## WMoN2 (P-3m1): adjusting biaxial strain in the (0001) plane to reach a given mean nearest-neighbour distance

At what biaxial strain in the (0001) plane does the mean nearest-neighbour distance of WMoN2 (P-3m1) reach 2.1647 Å, within 0.0004 Å? We answer this with PBEsol calculations in SIESTA. Only -1.5, -1, -0.5 and 0 % can be used as settings for the runs.

We started at 0 %, which gives 2.1679 Å.

So far the result is too high, and stretching a crystal usually moves its atoms apart. That points to -0.5 %, which gives 2.1647 Å. That meets the tolerance, and the search finishes after two runs.